So, for Al6Co2Ni3Cu (Pmm2), we're looking for the share of Ni replaced by Pt where the lattice parameter b comes out at 4.1625 Å, within 0.0040 Å. Each run is a PET-OMat-S calculation in UPET 0.3.1. Our options for the calculation are 0, 33.3, 66.7 and 100 %. Any answer has to be one of these.

Our first run is at 33.3 %, and it returns 4.1032 Å.
The result is too low. To find out which way to go, we need a second point, taken at 100 %, and it comes out at 4.1624 Å.
So we are within the tolerance of the target and can stop here.